The question addressed here is which share of Zr replaced by Sc yields a density of states near the Fermi level of 0.22 states/eV per atom for ZrB2 (P6/mmm), within 0.01 states/eV per atom. It is answered by LDA calculations in Quantum ESPRESSO 7.5. Runs can be carried out at 0, 33.3, 66.7 and 100 % and at no other settings.

The first calculation, at 100 %, gives 0.29 states/eV per atom. A value that was too high was obtained at the extreme setting used first, so that only one side of the range was left to be searched. The calculation with 33.3 % gave 0.18 states/eV per atom.

The straight line through the two latest values crosses the target at roughly 58 %. Accordingly, 66.7 % is chosen as the nearest available setting, and 0.25 states/eV per atom is obtained. The search was ended without a match. Although 0.22 states/eV per atom lies between the results of 33.3 % and 66.7 %, adjacent in the set of available settings, both deviate by more than the tolerance. The nearest value, 0.25 states/eV per atom, was obtained with 66.7 %, and interpolation places the target at about 52 %.